# A target shear modulus sought within elemental crystals

The question addressed here is which of 8 elemental crystals reaches a shear modulus of 61.39 GPa, with a tolerance of 5.00 GPa. It is answered by calculating the shear modulus with PBEsol in Quantum ESPRESSO 7.5, candidate by candidate.

Earlier calculations provide the volume per atom for every candidate, as given in the following table.

```json
[
  {"candidate": "Sb", "structure": "Pm-3m", "volume per atom (Å³)": 28.67},
  {"candidate": "Mn", "structure": "fcc", "volume per atom (Å³)": 10.35},
  {"candidate": "Ni", "structure": "hcp", "volume per atom (Å³)": 10.41},
  {"candidate": "Tc", "structure": "fcc", "volume per atom (Å³)": 14.04},
  {"candidate": "Si", "structure": "diamond", "volume per atom (Å³)": 20.04},
  {"candidate": "Rb", "structure": "I4/mmm", "volume per atom (Å³)": 86.18},
  {"candidate": "Ir", "structure": "hcp", "volume per atom (Å³)": 14.11},
  {"candidate": "Pd", "structure": "R-3m", "volume per atom (Å³)": 14.65}
]
```

Among elemental crystals, earlier results indicate that a larger volume per atom mostly goes with a lower shear modulus. The choice of candidates follows this trend.

The initial calculation, for Rb, returns 0.96 GPa. With the value too low, Sb is chosen next for its smaller volume per atom of 28.67 Å³. The calculation returns 23.92 GPa. Too low. The search turns to Tc, whose volume per atom of 14.04 Å³ is smaller, and finds 160.25 GPa. Linear estimation from the two latest results points to a volume per atom near 24.65 Å³. The remaining candidate closest to this is Si (20.04 Å³), for which the result is 61.58 GPa. With this result inside the tolerance, the crystal sought has been found after four runs.